## Using biaxial strain in the (0001) plane to adjust the band gap of GaN (wurtzite)

The question is this. At which biaxial strain in the (0001) plane does the band gap of GaN (wurtzite) reach 1.85 eV, within 0.01 eV? We answer it with calculations using PBE+D3(BJ) in SIESTA. Not every setting can be computed. The runs are limited to -1.5, -0.75, 0, +0.75 and +1.5 %.

At +0.75 %, the starting point, the value comes out as 1.76 eV.

The result is too low, but one point alone does not show the direction. A second run at -0.75 % gives 1.86 eV. That value is near enough to the target, so we stop after two runs.